# Finding the biaxial strain in the (001) plane that gives Al3In2As4P (Imm2) the wanted volume per atom

This entry tracks the search for the biaxial strain in the (001) plane that brings the volume per atom of Al3In2As4P (Imm2) to 24.72 Å³, within 0.03 Å³, using PBEsol calculations in Quantum ESPRESSO. We only have calculations at 0, +1, +2 and +3 %, so those are the settings to choose from.

The search begins at 0 %, with a result of 24.31 Å³. The value so far is too low. Since stretching a crystal usually gives it more volume, the next setting to try is +1 %, which gives 24.52 Å³. A straight line through the last two runs reaches the target at about +2.0 %. The nearest available setting is +2 %, which gives 24.72 Å³. It is within the tolerance, so the search is done after three runs.